Calculations with PBEsol in the unnamed code are used to find the share of Ge replaced by Sn that brings the volume per atom of Si3Ge3N8 (Cc) to 13.206 Å³ within 0.070 Å³. Calculations are available only at the following settings: 0, 33.3, 66.7, 83.3 and 100 %.

The starting point is 0 %. The result there is 11.475 Å³. The first run, at the extreme setting, fell short of the target. The search is thus confined to one side, and the next run, at 33.3 %, gives 12.064 Å³. Drawing a straight line through the two most recent results gives an estimate of about 98 %. At 100 %, the nearest setting available, the value is 13.367 Å³. Since the target is bracketed by the runs at 33.3 % and 100 %, an intermediate setting of 83.3 % is chosen. The result is 13.018 Å³. The neighbouring settings 83.3 % and 100 % give results on either side of 13.206 Å³, and both miss the tolerance. The best available setting is therefore 100 %, with 13.367 Å³. On a straight line between the two results, the target corresponds to about 92 %.